Which of 13 crystals that contain barium has a density of states near the Fermi level of 0.949 states/eV per atom, within 0.020 states/eV per atom? The density of states near the Fermi level is calculated for one candidate at a time, with LAK in VASP. All structures were first relaxed with PBEsol, and the calculations were then performed on them. Each candidate's mean atomic mass is available beforehand and is shown in the table.

| candidate | structure | mean atomic mass (u) |
|---|---|---|
| Ba2Hg | I4/mmm | 158.4 |
| BaPtSb | P-6m2 | 151.4 |
| BaIn2AgIr | I4mm | 133.4 |
| Ba2TiRuO6 | P4/mmm | 52.0 |
| Ba2CeMoSe6 | P4/mmm | 98.5 |
| Ba2CuWO6 | Fm-3m | 61.8 |
| Ba2CeMoS6 | P4/mmm | 70.3 |
| Ba2NbFeO6 | P4/mmm | 51.9 |
| BaAl2In2 | Imm2 | 84.2 |
| BaSrIr2O6 | P4/mmm | 70.5 |
| BaNiAgP2 | I-4m2 | 73.2 |
| BaSi | Cmcm | 82.7 |
| BaPt3O6 | Cmmm | 81.9 |

For crystals that contain barium, earlier results indicate that a higher mean atomic mass mostly goes with a higher density of states near the Fermi level, and the choice of candidates is guided by this.

For BaPt3O6, taken first, the result is 0.183 states/eV per atom. Since the value lies below the target, Ba2Hg follows, with its higher mean atomic mass of 158.4 u. It yields 0.950 states/eV per atom. With this value the target of 0.949 states/eV per atom is met within the tolerance, and this crystal is taken as the one sought.